At which thickness of a film with (010) faces does the work function of Ga (Cmce) reach 4.73 eV, within 0.03 eV? We answer this with calculations using r2SCAN in GPAW. The structures used here are not relaxed with the same method. They were relaxed earlier with PBE. For this question, the set of allowed settings is fixed: 3.9, 7.8, 11.7 and 15.6 Å.

Run 1 is at 3.9 Å and gives 4.18 eV. The result of the first run, made at the edge of the range of settings, was below the target. This leaves settings on one side only. Of these, 7.8 Å is run next, with the result 4.44 eV. Continuing in the same direction, we run at 15.6 Å. The result is 4.73 eV. The value is close enough to the target of 4.73 eV, so no further run is needed.

The table below lists all runs described above, in the order in which they were made.

```
thickness (Å)	work function (eV)
3.9	4.18
7.8	4.44
15.6	4.73
```